To find which of 11 crystals that contain titanium has an elastic constant C11 of 448 GPa within 10 GPa, I calculated the candidates one by one with PET-OMat-S in UPET.

From earlier calculations, I have the following values of formation energy for the candidates.

```
candidate         formation energy (eV/atom)
TiMo (CsCl type)                       −0.03
TiRe2 (P6_3/mmc)                       −0.22
HfTi2V2N5 (R-3m)                       −1.46
Ti2InW (P4/mmm)                        −0.18
HfTiN2 (P4/mmm)                        −1.78
ZrTiVN3 (P3m1)                         −1.49
TiNb3Co8 (P3m1)                        −0.19
Ti3TaC4 (P-43m)                        −0.22
TiVHg (I4mm)                            0.15
TiVN2 (P4/mmm)                         −1.39
Ti2CuPt (P4/mmm)                       −0.47
```

Among crystals that contain titanium, a higher formation energy has mostly gone with a lower elastic constant C11 in earlier results, and I chose candidates accordingly.

Starting with ZrTiVN3, I obtain 383 GPa. Since the result falls short of the target, the next candidate has a lower formation energy. I took HfTiN2 (−1.78 eV/atom) and obtained 443 GPa. This crystal is therefore the one I was looking for.